## Selection of a crystal with a given volume per atom from a set of crystals of space group P422

Calculations with r2SCAN in VASP are used to find, among 10 crystals of space group P422, a crystal whose volume per atom equals 9.01 Å³ to within 0.60 Å³. Only one candidate is calculated at a time.

The following table gives the known mean atomic mass of each candidate.

```
candidate   mean atomic mass (u)
ZrHfTi2O8                     41
TaNbTe8                      129
Nb8FeCoSi2                    76
ZrHfSi2O8                     38
Cr8BC3                        39
ZrHfGe2O8                     45
Cr8B3C                        38
TaNbSe8                       91
ZrHfSn2O8                     53
TaNbS8                        53
```

Earlier results for crystals of space group P422 show that those with a higher mean atomic mass mostly have a larger volume per atom. This was used to guide the choice of candidates. The search is started with ZrHfSn2O8, which gives 11.19 Å³. As the value exceeds the target, a candidate with a lower mean atomic mass is chosen, namely ZrHfGe2O8 (45 u), which yields 10.23 Å³. This result is too high, so a crystal with a lower mean atomic mass is taken next: Cr8BC3, with a mean atomic mass of 39 u. It gives 8.92 Å³. As this value lies within the tolerance of the target, the search among the crystals was concluded with this candidate.